This search looks for a formation energy of -1.24 eV/atom, within 0.10 eV/atom, among 14 crystals that contain niobium, calculating one candidate at a time with PBEsol in CP2K 2026.2.

From earlier calculations, the candidates have the following mean nearest-neighbour distances:

```
candidate      structure  mean nearest-neighbour distance (Å)
BaSrCa2Nb4O12       I4mm                               2.1536
NbSiBi            P4/nmm                               2.7500
NbAlCu2           P4/mmm                               2.5809
Ta2Nb3N5            R-3m                               2.1747
HfNbW2Mo4         P4/mmm                               2.7496
K2TaNbO6            P4mm                               2.1119
Nb3Ag               P2/m                               2.6992
TaNbN2             P-3m1                               2.2098
Nb4BP2C            P-3m1                               2.3253
NbAlRh2           P4/mmm                               2.6271
KNbSe3               R3m                               2.6481
TaNb3Al8              Cm                               2.7046
Ta3NbN4O4             Cm                               1.9332
NbCr                R-3m                               2.5825
```

For crystals that contain niobium, earlier results show mean nearest-neighbour distance and formation energy mostly rising together. A larger mean nearest-neighbour distance therefore points to a higher formation energy.

First calculated is NbAlCu2: -0.14 eV/atom. The value exceeds the target, which points to a smaller mean nearest-neighbour distance. Nb4BP2C, with 2.3253 Å, gives -0.91 eV/atom. By a linear estimate from the last two results, the target lies near a mean nearest-neighbour distance of 2.2158 Å. The closest candidate left is TaNbN2 (2.2098 Å), which yields -1.22 eV/atom. This is the crystal the search was looking for.